**Finding the biaxial strain in its plane that gives MgCdH4O4 (single layer) a chosen electron affinity**

This section searches for the biaxial strain in its plane that brings the electron affinity of MgCdH4O4 (single layer) to 1.267 eV, to within 0.009 eV, using r2SCAN calculations in GPAW 26.7.0. Only the settings 0, +1, +2 and +4 % are available for runs.

The result of the first run, at 0 %, is 1.203 eV.

The first run used a setting at one end of the available range, and its result was too low. Only settings on one side of it remain, so the next run uses +2 %, which gives 1.291 eV.

A linear estimate from the last two results places the target near +1.5 %, so the next run is at +1 %, the closest setting. It gives 1.247 eV.

The target of 1.267 eV falls between the results for +1 % and +2 %, which are adjacent settings, and neither result is close enough. Of the two, +1 % comes nearest with 1.247 eV. Interpolating linearly, the target would be met at roughly +1.5 %.

All runs from the preceding steps appear in the table below, kept in the order in which they were made.

```
strain (%)  electron affinity (eV)
0                            1.203
2                            1.291
1                            1.247
```